Among 11 crystals that contain molybdenum, we look for one that reaches a density of 4.998 g/cm³, within 0.200 g/cm³, calculating each candidate with MACE-MPA-0 in MACE. The known mean atomic mass of all candidates appears in the following table.

| candidate | mean atomic mass (u) |
|---|---|
| WMoO6 (Cmm2) | 47 |
| MoO3 (P4/ncc) | 36 |
| Li2HfMoO6 (C2) | 38 |
| Ti3MoSi4 (Pm) | 44 |
| TiMoC2 (P4/mmm) | 42 |
| TiMo3C2N2 (P-3m1) | 48 |
| Ti2Mo2CN (Cmmm) | 52 |
| Nb2Co7Mo4 (R3m) | 76 |
| Ti2FeMo (P2/m) | 62 |
| ZrHfMo4 (F-43m) | 109 |
| VPt4Mo (C2/m) | 155 |

To choose among the candidates, the search uses what earlier results show for crystals that contain molybdenum, namely that a higher mean atomic mass mostly comes with a higher density.

The search starts with VPt4Mo, whose density comes out as 17.011 g/cm³. The result lies above the target. We therefore turn to MoO3, whose mean atomic mass of 36 u is lower, and obtain 4.088 g/cm³. A linear estimate from the last two results points to a mean atomic mass near 44 u. The closest remaining candidate is Ti3MoSi4 (44 u), which yields 5.019 g/cm³. This value meets the target of 4.998 g/cm³, so the search has found its crystal.